Search for a target mean nearest-neighbour distance among crystals of two elements

Among 11 crystals of two elements, a crystal with a mean nearest-neighbour distance of 2.72 Å, within 0.03 Å, is sought. Candidates are calculated one after another with PBEsol, using the unnamed plane-wave code.

For all candidates, the mean atomic mass is available beforehand, as listed below.

| candidate | structure | mean atomic mass (u) |
|---|---|---|
| SnS2 | Fd-3m | 61 |
| AgSn2 | R-3m | 115 |
| NbB2 | P6/mmm | 38 |
| GdFe3 | R-3m | 81 |
| Ga2O3 | R-3c | 37 |
| CdO | wurtzite | 64 |
| NbN | I4_1md | 53 |
| Cu3Pt | Cu3Au type | 96 |
| Mo2P3 | P-6m2 | 57 |
| NbAl | P-3m1 | 60 |
| InRh | CsCl type | 109 |

Among crystals of two elements, earlier results indicate that a higher mean atomic mass mostly goes with a larger mean nearest-neighbour distance. The search uses this as a guide.

The first crystal taken up is NbB2, and its mean nearest-neighbour distance is found to be 2.00 Å. To bring the result up, a candidate with a higher mean atomic mass is needed. The next calculation is for AgSn2, with a mean atomic mass of 115 u, and gives 2.87 Å. On a linear estimate from the last two results, the target corresponds to a mean atomic mass of about 102 u. The nearest remaining candidate is Cu3Pt, with 96 u. It gives 2.59 Å. A straight line through the last two results puts the target at a mean atomic mass of about 105 u. Of the remaining candidates, InRh comes closest (109 u), and it gives 2.76 Å. No remaining candidate has a mean atomic mass in the range indicated by the search, from 96 u to 109 u, and the search is therefore closed. That range follows from the results so far together with the rule applied throughout. Of the crystals computed, InRh came closest, with 2.76 Å.